**Searching over the biaxial strain in the (100) plane for a wanted effective electron mass in Na3V6N11 (P4bm)**

At which biaxial strain in the (100) plane does the effective electron mass of Na3V6N11 (P4bm) reach 1.608 mₑ, within 0.010 mₑ? Calculations with PBEsol in the unnamed plane-wave code should answer this. The choice is limited to 0, +1.2, +2.4 and +3.6 %. Settings in between can't be run.

At 0 %, the result is 1.414 mₑ. Too low on the first run, at the edge of the range. Only one direction is left to search. With +2.4 %, the result is 1.520 mₑ. Drawing a straight line through the last two results gives roughly +4.4 %. The nearest setting we can use is +3.6 %, and it gives 1.613 mₑ. Close enough to the target of 1.608 mₑ. The search ends after three runs.